At which share of Lu replaced by In does the volume per atom of LuGaO3 (R3) reach 11.642 Å³, within 0.010 Å³? This is determined by calculations with PBEsol in the unnamed code. No settings other than 0, 25, 50, 75 and 100 % were considered in the calculations.

The search is started at 75 %, where 11.621 Å³ is obtained. The result lies below the target. To find the direction, a second run is performed at 50 %, which yields 11.680 Å³. The closest result, 11.621 Å³, was obtained with 75 %, but it lies outside the tolerance, as does the result for the other neighbouring setting. Of the two settings, 50 % and 75 %, neither reaches 11.642 Å³, which lies between their results. Linear interpolation gives about 66 %.